We look among 12 crystals that contain antimony for an estimated Vickers hardness of 2.2 GPa within 0.1 GPa, calculating one candidate after another with SevenNet-l3i5 in SevenNet 0.13.0. Known formation energies of the candidates, from earlier calculations:

| candidate | formation energy (eV/atom) |
|---|---|
| In5SbAs3P (R3m) | -0.1906 |
| In4SbAsP2 (Pmm2) | -0.1963 |
| Ga2InSbAs2 (P3m1) | -0.2247 |
| In2SbP (P3m1) | -0.1311 |
| Ga3SbAs2 (P3m1) | -0.2566 |
| GaIn3Sb4 (P-43m) | -0.1200 |
| Al2SbAs (P-4m2) | -0.3023 |
| In6Sb3AsP2 (Pmm2) | -0.1643 |
| Ga2In3Sb5 (C2) | -0.1255 |
| In3Sb2As (P3m1) | -0.1408 |
| Al5GaSb5As (Pm) | -0.2040 |
| Al4InSb5 (Cm) | -0.1590 |

In earlier results for crystals that contain antimony, formation energies and estimated Vickers hardnesses mostly move in opposite directions, a higher formation energy going with a lower estimated Vickers hardness. This guides the choice.

First: In4SbAsP2, giving 3.5 GPa. To come down, the search turns to a higher formation energy: GaIn3Sb4 (formation energy -0.1200 eV/atom) yields 2.0 GPa. Linear estimate from the last two results: formation energy about -0.1302 eV/atom. Closest remaining: In2SbP at -0.1311 eV/atom, result 2.8 GPa. By a straight line through the last two results, the target lies at a formation energy of about -0.1228 eV/atom, so Ga2In3Sb5 (-0.1255 eV/atom) is next: 2.2 GPa. The result meets 2.2 GPa within the tolerance, and this crystal is the one looked for.